Tuning the maximum zone-centre phonon frequency without LO shift of SiGe5 (I-4m2) through the pressure

The aim here is to find the pressure at which SiGe5 (I-4m2) has a maximum zone-centre phonon frequency without LO shift of 443.40 cm⁻¹, to within 1.00 cm⁻¹, using Tersoff in LAMMPS 22 Jul 2025. Runs can be carried out at 0, 1.5, 3 and 4.5 GPa but not in between or beyond these settings.

Our first run is at 0 GPa and gives 433.21 cm⁻¹.

Next came 1.5 GPa, which gave 443.07 cm⁻¹. It was chosen because the first run, made at the outermost setting, had produced a value that was too low, leaving only the settings on one side.

Since this lies within the tolerance, no further runs are needed.